**Locating the strain along [001] under uniaxial stress at which Al (fcc) reaches a target electron mean free path at 300 K**

At which strain along [001] under uniaxial stress does the electron mean free path at 300 K of Al (fcc) reach 22.67 nm, within 0.08 nm? This is answered with PBEsol calculations in the unnamed plane-wave code. The available settings are limited to -2, -1, 0, +1 and +2 %.

At -1 % the result is 23.42 nm. Above target, direction not yet known. A second run at -2 % yields 23.66 nm. By a linear estimate the target lies at about +2.1 %. The next run is at the nearest available setting, +2 %: 22.16 nm. A straight line through the last two runs reaches the target at about +0.6 %. The nearest available setting, +1 %, gives 22.65 nm. The target is 22.67 nm, and this result is within tolerance. The search ends after four runs.